Among 10 crystals of two elements, a crystal with a Young's modulus of 149 GPa within 6 GPa is sought. The Young's modulus is calculated for one candidate at a time, with r2SCAN+D4 in VASP. Listed below is the volume per atom of every candidate, as known from earlier calculations.

```
candidate     structure  volume per atom (Å³)
ZnSe        zinc blende                  22.5
GaSb        zinc blende                  28.5
BeO         zinc blende                   6.8
InN         zinc blende                  15.5
BeS         zinc blende                  14.3
BeSe        zinc blende                  17.1
Ga2Au      antifluorite                  18.7
BeTe        zinc blende                  22.4
GaP         zinc blende                  20.0
MgCl2             P-4m2                  26.2
```

Earlier results for crystals of two elements show that those with a larger volume per atom mostly have a lower Young's modulus. For crystals of two elements, this is used to guide the choice. The search starts with BeO, which gives 400 GPa. With the result too high, BeTe is calculated next, as its volume per atom of 22.4 Å³ is larger. The value obtained is 105 GPa. By linear estimate, the target corresponds to a volume per atom of about 20.1 Å³. The next candidate is therefore GaP, whose volume per atom is 20.0 Å³. It gives 146 GPa. This is the crystal that was looked for. The search is concluded after three runs.